**Adjusting thickness of a film with (110) faces in NiSi2 (fluorite) until the mean nearest-neighbour distance matches the target**

Goal: a mean nearest-neighbour distance of 2.338 Å for NiSi2 (fluorite), within 0.001 Å, by tuning the thickness of a film with (110) faces. Calculations: PBE in GPAW. Runs are possible at 5.8, 7.7, 9.6 and 11.5 Å and at no other setting.

Starting at 5.8 Å, I get 2.342 Å. My starting point was already at the end of the range, and the result there was too high. That leaves only one direction to go, so the next run was 9.6 Å, which gave 2.327 Å. Target bracketed by 5.8 Å and 9.6 Å. Next run at 7.7 Å, in between: 2.338 Å. Close enough to 2.338 Å. Search done.